Which of 16 crystals that contain zirconium has a formation energy of −1.02 eV/atom within 0.09 eV/atom? Formation energy is calculated one candidate at a time with optB88-vdW in VASP. Candidates and their known mean atomic mass:

```
candidate	mean atomic mass (u)
Zr2HfN3 (I4/mmm)	67.16
Zr2SO (P-6m2)	57.63
LuYZrTa (Pmm2)	134.01
ZrHf3N4 (P4/mmm)	85.34
ZrV2C (Cmcm)	51.28
Zr2Ag (I4/mmm)	96.77
ZrZn2 (cubic Laves)	73.99
ZrMo (CsCl type)	93.59
Zr2Ta (P3m1)	121.13
ZrSe2 (fluorite)	83.06
ZrSeS (P3m1)	67.42
ZrSe2 (P4_2/nmc)	83.06
ZrHfC2 (R-3m)	73.43
Ba3Zr2O7 (I4/mmm)	58.87
Zr4TiN5 (R-3m)	48.28
ZrRu (CsCl type)	96.15
```

Previous results for crystals that contain zirconium mostly pair a higher mean atomic mass with a higher formation energy, and candidates are chosen accordingly.

1. Candidate 1 is ZrZn2, with a formation energy of −0.28 eV/atom.
2. Above the target, so a lower mean atomic mass is tried next. Ba3Zr2O7, at 58.87 u, gives −3.56 eV/atom.
3. Linear estimate for mean atomic mass: about 70.58 u. Next ZrHfC2, the nearest remaining at 73.43 u: −1.06 eV/atom.

Close enough to −1.02 eV/atom, so this is the crystal sought.